In this example we wanted to know at which pressure the elastic constant C11 of PbSe (rock salt) reached 183 GPa, within 3 GPa. We answered this with PBEsol calculations in VASP. We could only run calculations at 0, 2, 4 and 6 GPa, so we limited the search to these settings.

Our first run was at 0 GPa. It gave 139 GPa. We had started at one end of the range, and the result there was already too low. Because no setting lay further out on that side, the search could only continue in the other direction. The next run used 2 GPa and returned 161 GPa. Using a linear estimate from the last two runs, we expected the target at about 4.0 GPa. The run at 4 GPa, the nearest available setting, gave 185 GPa. This result was within the tolerance. At 4 GPa, the value was 185 GPa, close enough to 183 GPa, after three runs.

To review the procedure, the table below shows every run in the order in which it was performed.

| pressure (GPa) | C11 (GPa) |
|---|---|
| 0 | 139 |
| 2 | 161 |
| 4 | 185 |